## Dependence of the density of AlGaSbAs (P3m1) on the strain along [1-100] under uniaxial stress

The question here is which strain along [1-100] under uniaxial stress gives AlGaSbAs (P3m1) a density of 4.546 g/cm³, within 0.004 g/cm³. It is answered by a series of PBE+D3 calculations in CP2K. Calculations are available only at the settings 0, +1.2, +2.4 and +3.6 %.

A first calculation at 0 % gives a value of 4.572 g/cm³. It is established that stretching a crystal usually lowers its density. Since the value so far is too high, the search moved to +2.4 %, where the calculation gave 4.513 g/cm³. A straight line fitted to the previous two runs crosses the target at about +1.1 %. The next calculation uses the closest available setting, +1.2 %, and yields 4.544 g/cm³. This is close enough to the target of 4.546 g/cm³, and the search stops.